## CdS (zinc blende): adjusting pressure to reach a given mean nearest-neighbour distance

The aim is to find the pressure at which CdS (zinc blende) has a mean nearest-neighbour distance of 2.4905 Å to within 0.0040 Å, using PBE in Quantum ESPRESSO 7.5. Only 0, 2, 4 and 6 GPa can be used as settings for the runs.

The first run, at 0 GPa, gives 2.5702 Å.

At this stage the value is too high. Given that pressure usually brings the atoms closer together, the next setting is 4 GPa, at 2.5151 Å.

The last two points, joined by a straight line, meet the target at about 5.8 GPa. We used 6 GPa, the nearest setting, which gives 2.4931 Å.

Close enough to 2.4905 Å, so the search is complete.